The aim of this search is to find which of 12 point defects in crystals that contain sulfur has a change in volume per atom of 1.74 %, within 0.10 %. The change in volume per atom is calculated for one candidate at a time with PBEsol in the unnamed plane-wave code. The distance to the site's neighbours of each candidate is known from earlier calculations and is listed below.

| candidate | crystal structure | defect | mean distance to neighbours (Å) |
|---|---|---|---|
| Ag2HgSiSe2S2 | C2 | As-doped, cell of 32 atoms | 2.3529 |
| Ga2Ag2Te3S | C2 | Sb-doped, cell of 32 atoms | 2.6628 |
| YS2 | C2/m | La-doped, cell of 24 atoms | 2.8776 |
| Cu3SbS4 | I-42m | 6.25% N | 1.9662 |
| CaCu2S2 | P-3m1 | As-doped, cell of 45 atoms | 2.3723 |
| TiS2 | I4_1/amd | Sc-doped, cell of 24 atoms | 2.5265 |
| Ga2TeS2 | I4_1md | I-doped, cell of 30 atoms | 2.6617 |
| CuAgHgSnS4 | I-4 | In-doped, cell of 32 atoms | 2.4729 |
| MgS | P6_3mc | Li-doped, cell of 48 atoms | 2.4341 |
| KAuS | Cmcm | N-doped, cell of 24 atoms | 1.9784 |
| SnS2 | I4_1/amd | Ta-doped, cell of 24 atoms | 2.4616 |
| CuBS2 | I-42d | Cd-doped, cell of 40 atoms | 2.4423 |

The choice among the candidates draws on earlier results for point defects in crystals that contain sulfur, in which those with a larger distance to the site's neighbours mostly also have a larger change in volume per atom.

1. The first candidate is Ta-doped SnS2, whose change in volume per atom comes out as -0.57 %.
2. The last result is too low, so a crystal with a larger distance to the site's neighbours was taken next: La-doped YS2, with a distance to the site's neighbours of 2.8776 Å. It gave 1.94 %.
3. The result lies above the target. Accordingly, I-doped Ga2TeS2 was selected, whose distance to the site's neighbours of 2.6617 Å is smaller. Its calculation yielded 1.79 %.

This crystal meets the requirement, and the search is accordingly closed.